# Finding the strain along [0001] under uniaxial stress that gives GaBP2 (P3m1) a chosen transverse strain

The question is this. At which strain along [0001] under uniaxial stress does the transverse strain of GaBP2 (P3m1) reach 0.17 %, within 0.03 %? We answer it with calculations using revPBE in GPAW. Runs can only be made at -2, -1, +1 and +2 %.

Our first run is at −2 %. It yields 0.34 %. Here the result is too high. Since a crystal that is stretched in one direction usually shrinks across it, we can tell where to look rather than guess. The next run uses −1 %, and it yields 0.16 %. The result lies within the tolerance, so no further runs are needed. If we interpolate between the runs, 0.17 % is reached exactly at roughly −1.06 %.